The aim here is to find at which biaxial strain in the (110) plane the static permittivity of Ba2TiSnO6 (Fm-3m) comes to 41.2, within 1.0. I answer this with PBE calculations in VASP. Calculations can be carried out only at the following settings: 0, +0.75, +1.5 and +2.25 %.

I started the search at 0 %, which gave 37.3.
My first run, at an end of the range of settings, fell short of the target. With every remaining setting on one side of it, I continued with +0.75 % and obtained 40.8.
This is close enough to 41.2 to fall within the tolerance, so no further runs were needed.